Tuning the lattice parameter c of FePtSb (P-62m) by pressure

The aim is to determine at which pressure the lattice parameter c of FePtSb (P-62m) reaches 3.0913 Å, within 0.0040 Å. This is addressed with calculations at the MACE-MPA-0 level in MACE. Calculations are available only at 0, 2, 4 and 6 GPa.

The search begins at 2 GPa, where the result is 3.1194 Å. Pressure usually shortens the lattice parameters, as is known. As the value so far is too high, the search continues with 6 GPa, which produces 3.0685 Å. On a linear estimate from the last two points, the target would be met at about 4.2 GPa. A run at 4 GPa, the nearest setting available, gives 3.0929 Å. The value is thus close enough to the target of 3.0913 Å, and the search concludes.